Our task is to find the biaxial strain in the plane normal to [111] at which HfC (rock salt) has a pressure of -4.3 GPa, within 0.6 GPa. Calculations with PBEsol, run in the unnamed code, will answer it. We can carry out runs at -2.5, -2.08, -1.67, -0.83, +0.42, +1.25, +1.67 and +2.5 % and at no other settings.

At +1.67 %, the starting point, the result is -5.7 GPa. So far the value is too low. Physics gives a clear hint here: stretching a crystal lowers the pressure in it. Following that hint, we move to +0.42 % and obtain -1.5 GPa. By a straight-line estimate from the two latest runs, we need about +1.25 %. The closest setting is +1.25 %, which gives -4.3 GPa. That is close enough to the target of -4.3 GPa, so we stop.